# Step by step: matching a target Fermi velocity among crystals that contain tin

We have 12 crystals that contain tin, and we want to find one with a Fermi velocity of 12.379 ×10⁵ m/s, within 0.400 ×10⁵ m/s. The Fermi velocity is calculated with revTPSS in VASP, one candidate at a time. The following table gives one value per candidate: its mean nearest-neighbour distance, as found in earlier calculations.

```
candidate          mean nearest-neighbour distance (Å)
Ag2HgSn (F-43m)                                  2.969
AuSn (NiAs type)                                 2.813
SnSb (rock salt)                                 3.047
InSn (CsCl type)                                 3.231
PtSn (NiAs type)                                 2.729
SnAs (rock salt)                                 2.863
AgSn (CsCl type)                                 3.017
SnP (rock salt)                                  2.768
AgSn (R-3m)                                      2.928
TiNi2Sn (Heusler)                                2.616
Fe2CoSn (F-43m)                                  2.552
InSn (C2/m)                                      3.288
```

When we choose among the candidates, a pattern from earlier results helps. In crystals that contain tin, those with a larger mean nearest-neighbour distance mostly also have a higher Fermi velocity.

Our first choice is InSn (CsCl type), and the calculation gives 13.455 ×10⁵ m/s.

The result is above the target. Moving to a smaller mean nearest-neighbour distance leads to SnSb, whose mean nearest-neighbour distance is 3.047 Å. The calculation gives 13.702 ×10⁵ m/s.

The result for SnSb does not follow the rule of thumb and moves away from the target. So we should not rely on the mean nearest-neighbour distance alone. The search continues. To bring the value down, a crystal with a smaller mean nearest-neighbour distance is needed. Ag2HgSn, with a mean nearest-neighbour distance of 2.969 Å, gives 9.745 ×10⁵ m/s.

A straight line through the last two results puts the target at a mean nearest-neighbour distance of about 3.021 Å. Of the candidates left, AgSn (CsCl type) comes nearest, with 3.017 Å, and it gives 12.393 ×10⁵ m/s.

This lies close enough to 12.379 ×10⁵ m/s, so the search ends with this crystal after four runs.